Aim: find the pressure at which InAlSb2 (R3m) has a volume per atom of 31.81 Å³, within 0.07 Å³. Calculations with PBE in VASP 6.6.1. The calculations can be done at 0, 0.5, 1, 1.5 and 2 GPa and at no other settings.

Initial setting 1 GPa. Result: 32.48 Å³. With the value too high, 1.5 GPa is taken next, since pressure lowers the volume per atom. Obtained: 32.15 Å³. Straight-line estimate: 2.02 GPa. Next run at the nearest available setting, 2 GPa. Result 31.83 Å³. The target was 31.81 Å³, and this result is within tolerance. Done.